For Ga3In2N5 (R3m), the volume per atom is to be brought to 12.49 Å³, within 0.03 Å³, by choice of biaxial strain in the (0001) plane. Each run is a calculation with SevenNet-0+D3(BJ) in SevenNet. The set of settings for which results can be obtained is limited to -3.6, -2.4, -1.2 and 0 %.

At 0 %, the first run yields 13.15 Å³.

The last result is too high, and stretching a crystal usually gives it more volume. Accordingly, -1.2 % is tried next. It yields 12.93 Å³.

A line through the last two points meets the target at about -3.6 %. The run at -3.6 %, the nearest setting, yields 12.50 Å³.

The result lies within the tolerance, and the search stops here, after three runs.